The density of BaSiN2 (Cmce) as a function of the strain along [010] under uniaxial stress

The question is this. At which strain along [010] under uniaxial stress does the density of BaSiN2 (Cmce) reach 5.16 g/cm³, within 0.01 g/cm³? Calculations with PBE in VASP 6.6.1 will answer it. Only the settings -1, 0, +1 and +2 % can be computed. Values between them are not available.

A first calculation at +1 % yields 5.09 g/cm³.

So far the result is too low. It is known that stretching a crystal usually lowers its density. The search therefore moves to -1 %. The value there is 5.15 g/cm³.

This is within the tolerance. No further run is needed.